The question is at which pressure the mean nearest-neighbour distance of In4SbAsP2 (P-4m2) reaches 2.5843 Å, within 0.0050 Å. Calculations with PBE+D4 in CP2K answer it. Runs can be carried out at 0, 2, 4, 6 and 8 GPa and at no other settings.

At 0 GPa, the first run gives 2.6244 Å.

The last value was too high. It is known that pressure usually brings the atoms closer together. We therefore try 2 GPa. With this setting the result is 2.5948 Å.

The last step went the right way but not far enough. The next run is at 4 GPa, further on. It gives 2.5690 Å.

The search ends without a match. The target 2.5843 Å falls between the results of the neighbouring settings 2 GPa and 4 GPa. Neither lies within the tolerance. The best of the two is 2 GPa, at 2.5948 Å. Interpolating linearly, the target would be reached near 2.8 GPa.